The isotropic strain at which AlN (wurtzite) attains a specified width of the top valence band

The aim is to find the isotropic strain at which AlN (wurtzite) attains a width of the top valence band of 2.34 eV (tolerance 0.01 eV). Calculations with PBE in the unnamed code are used to answer this. The runs were restricted to -3.19, 0, +1.17 and +2.31 %, and no other settings can be evaluated.

The first run, at +2.31 %, gives 2.23 eV. An extreme setting was used for the first run, and the resulting value fell short of the target. The remaining settings all lie on one side of it. Of these, +1.17 % came next and gave 2.28 eV. The straight line through the previous two results meets the target at about −0.2 %. Taking the nearest available setting, 0 %, the value obtained is 2.34 eV. The target is thereby reached within the tolerance, which ends the search after a total of three runs.